For Li2O (antifluorite), we vary the shear strain between [001] and [110] until the band gap matches 4.78 eV to within 0.01 eV, calculated with PBEsol in FLEUR. All structures had been relaxed with r2SCAN prior to these calculations. Only the settings 0, +2.25, +4.5 and +6.75 % are admissible for the calculations.

The first run, at 0 %, gives 4.88 eV.

The opening run at the edge of the range produced a value that is too high. With one side excluded, the search continues at +2.25 %, which yields 4.85 eV.

The last two results, joined by a straight line, meet the target at roughly +7.5 %. At +6.75 %, the nearest setting, the calculation yields 4.79 eV.

This value falls inside the tolerance, which concludes the search.